## Tuning the transverse strain of ScAlIn2O6 (Cm) by strain along [100] under uniaxial stress

Here we look for the strain along [100] under uniaxial stress at which the transverse strain of ScAlIn2O6 (Cm) equals 0.28 %, within 0.03 %, based on MACE-MPA-0 calculations in MACE. Runs are available only at the following settings: -1, -0.5, +0.5 and +1 %.

At +1 %, the starting point, the result is -0.25 %. The value so far is too low. Since a crystal that is stretched in one direction usually shrinks across it, the next setting to try is +0.5 %, and it gives -0.12 %. The last two runs, joined by a straight line, give an estimate of about -1.04 %. The next run therefore goes to -1 %, the nearest available setting, giving 0.26 %. The result lies within the tolerance, and the search is finished.

Each run described above appears in the table below, in the order in which it was carried out.

| strain (%) | transverse strain (%) |
|---|---|
| 1 | -0.25 |
| 0.5 | -0.12 |
| -1 | 0.26 |